Which of the crystals that contain bromine has the wanted effective hole mass

Among 10 crystals that contain bromine, we look for an effective hole mass of 0.50 mₑ, within 0.05 mₑ. Calculations with PBE+D3 in GPAW 26.7.0 handle one candidate at a time. The crystal structures were relaxed beforehand with PBE+D3(BJ).

Earlier calculations already give the band gap of each candidate. The table below lists them.

```
candidate,band gap (eV)
BrF3 (Cmc2_1),2.08
Bi4S4Br3Cl (Pm),1.87
Bi2S2BrCl (Pmn2_1),1.86
Ga2SbBr (Cm),0.63
LiAsBr4 (C2/m),1.93
In2SbBr (Cm),0.37
Bi4S4BrCl3 (Pm),1.82
Al2SbBr (Cm),0.39
BiSBr (Pnma),1.90
BeBr2 (Ibam),5.37
```

Earlier results for crystals that contain bromine show a pattern. Those with a larger band gap mostly have a larger effective hole mass. That helps steer the search.

The search opens with Bi4S4Br3Cl. Its effective hole mass is 0.82 mₑ.

The result is too high. The next pick is Ga2SbBr, with a smaller band gap of 0.63 eV. It returns 0.72 mₑ.

This is above the target. A candidate with a smaller band gap should help, and In2SbBr has one, at 0.37 eV. Its result is 0.51 mₑ.

That makes this crystal the answer. It took three runs to find it.